### Which of the crystals that contain sulfur has the wanted band gap

Among 11 crystals that contain sulfur, I looked for one with a band gap of 1.07 eV, give or take 0.08 eV. Each candidate was calculated separately with PBEsol in VASP 6.6.1.

For each candidate, the formation energy is already available from earlier calculations:

```
candidate,structure,formation energy (eV/atom)
CdPb3Se2S2,I4/mmm,-0.4983
MgSO4,Pnma,-2.0757
Cd6TeSe4S,P3m1,-0.5237
ZnS,zinc blende,-0.8154
Cu3AgGe2S6,P1,-0.3230
LaAgSO,P4/nmm,-2.0746
CsK3Se2S4,Cm,-0.8270
MgAg2GeS4,Ama2,-0.5327
Cd4S3O,P-43m,-0.6794
Cu2HgSnSeS3,Cm,-0.3121
BaAg2GeSe3S,Cm,-0.7165
```

Among crystals that contain sulfur, the earlier data show formation energy and band gap mostly moving in opposite directions: a higher formation energy usually means a smaller band gap. The choice of candidates follows that.

1. I started with Cu2HgSnSeS3, which gives 0.00 eV.
2. Too low means going to a lower formation energy. For BaAg2GeSe3S (formation energy -0.7165 eV/atom) the result is 0.00 eV.
3. That's below the target. Next is CsK3Se2S4, whose formation energy is lower at -0.8270 eV/atom, and it gives 1.08 eV.

This one meets the target of 1.07 eV, so the search ends here after three runs.